## Which of the films with (11-20) faces that contain ruthenium had the wanted surface energy

Among 11 films with (11-20) faces that contain ruthenium, one was sought with a surface energy of 3.331 J/m², within 0.080 J/m². The PBE calculations, run in Quantum ESPRESSO, took one candidate at a time. Previous calculations supplied the starting point, namely the mean nearest-neighbour distance of each candidate, listed here.

\begin{tabular}{lrrr}
\hline
candidate & crystal structure & film & mean nearest-neighbour distance (Å) \\
\hline
PdRuSi4(11-20) & R-3m & 6.1 Å & 2.42 \\
RuMo(11-20) & WC type & 5.5 Å & 2.59 \\
NaRuO2(11-20) & R-3m & 4.7 Å & 2.06 \\
Ru(11-20) & hcp & 5.4 Å & 2.54 \\
CuRu3(11-20) & P-6m2 & 4.1 Å & 2.48 \\
CoNiRu(11-20) & P3m1 & 3.9 Å & 2.38 \\
RuMoN2(11-20) & P6\_3/mmc & 5.8 Å & 2.03 \\
ZrRuN2(11-20) & R-3m & 5.0 Å & 2.14 \\
RhRu(11-20) & R-3m & 6.7 Å & 2.57 \\
IrRu(11-20) & WC type & 9.6 Å & 2.61 \\
NiRu(11-20) & R-3m & 5.2 Å & 2.48 \\
\hline
\end{tabular}

Among films with (11-20) faces that contain ruthenium, a larger mean nearest-neighbour distance had mostly gone together with a higher surface energy in earlier results. The search made use of this. The calculation for RhRu(11-20), the first candidate, gave 2.652 J/m². The value was too low, pointing to a larger mean nearest-neighbour distance. The next candidate, IrRu(11-20) with 2.61 Å, gave 3.303 J/m². This was the crystal in question, since its value lay within the tolerance of the target.